Among 8 crystals of space group P-4m2, the aim is to find one whose minimum direct gap equals 0.5 eV to within 0.1 eV. Candidates are calculated one after another with RPBE+D3 in VASP. The following table reports the mean nearest-neighbour distance of each candidate from earlier calculations.

| candidate | mean nearest-neighbour distance (Å) |
|---|---|
| InAlSb2 | 2.74 |
| GaBP2 | 2.12 |
| GeSnC14 | 1.67 |
| InBP2 | 2.18 |
| KLiH2Se2 | 2.03 |
| B2SbAs | 2.16 |
| AlBP2 | 2.12 |
| Al2SbAs | 2.55 |

Among crystals of space group P-4m2, a larger mean nearest-neighbour distance mostly goes with a smaller value of minimum direct gap, according to earlier results. The search makes use of this.

First, GeSnC14 is calculated, giving a minimum direct gap of 1.9 eV. This result is too high, so the next candidate has a larger mean nearest-neighbour distance: InBP2, with 2.18 Å. It gives 0.5 eV. This crystal matches the target 0.5 eV, so the search stops here after two runs.